# Screening of crystals of two elements for a target minimum direct gap

Calculations with rVV10 in the unnamed plane-wave code were performed for one candidate at a time, to identify which of 9 crystals of two elements has a minimum direct gap of 0.579 eV within 0.050 eV.

Earlier calculations give the following values of the volume per atom for the candidates.

| candidate | structure | volume per atom (Å³) |
|---|---|---|
| Se2C | R-3c | 28.35 |
| Te2C | Pa-3 | 34.77 |
| WS2 | P6_3/mmc | 18.61 |
| MoS2 | P6_3/mmc | 18.54 |
| Te2C | R-3c | 33.37 |
| HfSe2 | CdI2 type | 25.78 |
| Bi2Te3 | R-3m | 36.13 |
| Te2C | Cmce | 32.91 |
| HfS2 | CdI2 type | 22.72 |

The choice of candidates relied on earlier results for crystals of two elements, in which the minimum direct gap is mostly smaller where the volume per atom is larger.

For WS2, the first candidate, the calculated minimum direct gap is 1.698 eV.

The value lies above the target. Te2C (Cmce), whose volume per atom is larger at 32.91 Å³, was calculated next and gives 0.553 eV.

The result matches the target of 0.579 eV within the tolerance, so this is the crystal sought.